Here the aim was an effective hole mass of 1.1 mₑ, within 0.1 mₑ, among 12 crystals of four elements. Each candidate was calculated in turn at the PBEsol level in VASP.

Values of the band gap from earlier calculations are available for all candidates and are collected in the table below.

| candidate | band gap (eV) |
|---|---|
| Be3CdSe2S2 (P3m1) | 2.2 |
| MgCd2Se2S (P2_1) | 1.4 |
| MgCdGe2O6 (Pmn2_1) | 1.9 |
| ZnCd3Te2S2 (Cmm2) | 0.5 |
| ScHf2AuO6 (Pmm2) | 1.4 |
| HfTiPb2S6 (Amm2) | 0.5 |
| ScAl2GaN4 (P2/m) | 1.6 |
| Al3Ga2As3P2 (Imm2) | 1.3 |
| ScTa2AlO8 (P2) | 3.5 |
| ScAlGa2N4 (R3m) | 1.2 |
| Zn3HgTe3Se (Cm) | 0.3 |
| La2AlGaO6 (P4/mcc) | 3.4 |

For crystals of four elements, earlier results indicate that the effective hole mass is mostly larger where the band gap is larger. This served as a guide in the search.

For ScAl2GaN4, the first candidate, the calculated effective hole mass is 0.5 mₑ.

With the value below the target, we turned to Be3CdSe2S2, whose band gap is larger at 2.2 eV, giving 0.6 mₑ.

The result falls short of the target. Moving to a larger band gap, we calculated La2AlGaO6 (3.4 eV) and obtained 1.1 mₑ.

This crystal is therefore the one sought, and the search ended after three runs.